Maximum zone-centre phonon frequency without LO shift as a selection criterion for crystals that contain strontium

The task is to find, among 10 crystals that contain strontium, one with a maximum zone-centre phonon frequency without LO shift of 766.5 cm⁻¹ ± 20.0 cm⁻¹. The candidates are calculated one after another with PET-OMat-S in UPET 0.3.1.

The table below gives the bulk modulus of every candidate, taken from earlier calculations.

```
candidate            bulk modulus (GPa)
Sr2SbCl (P3m1)                    22.75
SrLiAs (P-6m2)                    36.26
Na4SrSe2I2 (P4/mmm)               16.91
Sr2NbVO6 (P4/mmm)                150.99
SrAl2Ga2 (C2/m)                   51.49
SrIrAs (P6_3/mmc)                 79.59
BaSrMg4 (P6_3mc)                  22.66
Sr2MnCoO6 (P4/mmm)               121.72
BaSrMgReO6 (F-43m)               127.87
Sr2HfMnO6 (P4/mmm)               143.25
```

Earlier results for crystals that contain strontium show that those with a higher bulk modulus mostly have a higher maximum zone-centre phonon frequency without LO shift. This guides the choice of candidates.

The first candidate is Sr2HfMnO6. Its maximum zone-centre phonon frequency without LO shift comes out as 700.4 cm⁻¹. Since the value falls short of the target, we turn to a crystal with a higher bulk modulus, Sr2NbVO6 (150.99 GPa). Its result is 761.8 cm⁻¹. Sr2NbVO6 meets the target with 761.8 cm⁻¹, after two runs.